## Which biaxial strain in the (100) plane gives PtSnSe4 (C2/m) the mean nearest-neighbour distance we want?

For PtSnSe4 (C2/m), which biaxial strain in the (100) plane gives a mean nearest-neighbour distance of 2.5783 Å, within 0.0010 Å? I find out by running PBE+D3(BJ) calculations in the unnamed plane-wave code. For this exercise, runs are possible at -2.4, -1.2, 0, +1.2 and +2.4 % only.

I start at 0 % and get 2.5634 Å.

With the value too low, I look at what we know: stretching a crystal usually moves its atoms apart. This points me to +1.2 %, and that run gives 2.5703 Å.

Drawing a straight line through the last two results, I expect the target near +2.6 %. I run the closest available setting, +2.4 %, and get 2.5776 Å.

That is within the tolerance, which ends the search.

The table below lists all the runs I have just described, in the order in which I made them.

| strain (%) | mean nearest-neighbour distance (Å) |
|---|---|
| 0 | 2.5634 |
| 1.2 | 2.5703 |
| 2.4 | 2.5776 |